This part of the data set asks which of 16 crystals of three elements has an effective hole mass of 0.381 mₑ, within 0.060 mₑ. The effective hole mass is calculated for one candidate at a time with PBEsol in VASP 6.6.1.

For each candidate, the band gap is already known from previous calculations. These values are listed below.

```
candidate,structure,band gap (eV)
Zn5Te4Se,Cm,1.1
Zn2HgS3,I-4m2,0.9
MgHg2S3,I-4m2,0.5
Sn4Se5S3,P1,1.2
SnSiO4,P2_1/c,2.1
MgHfSe3,R-3,1.1
B3AsP2,Pmm2,1.0
SrHfO3,P6_3/mmc,3.7
ScNbO4,I4_1/a,3.3
Al5Sb4As,R3m,0.4
Al3GaP4,Cc,1.5
Mg4Cd3O7,Imm2,1.2
LaPS4,I-4,1.4
Ag5AsS4,Cmc2_1,0.7
Ga2In3P5,Imm2,0.9
Cs2PtS2,Immm,1.1
```

For crystals of three elements, the band gap and the effective hole mass have mostly risen together in earlier results. Those with a larger band gap tend to have a larger effective hole mass, and this guides the choice.

The first candidate is B3AsP2, and its effective hole mass comes out as 0.266 mₑ.

To bring the result up, the search picks a crystal with a larger band gap: Sn4Se5S3 (1.2 eV). It gives 0.419 mₑ.

This is the crystal that was looked for, found after two runs.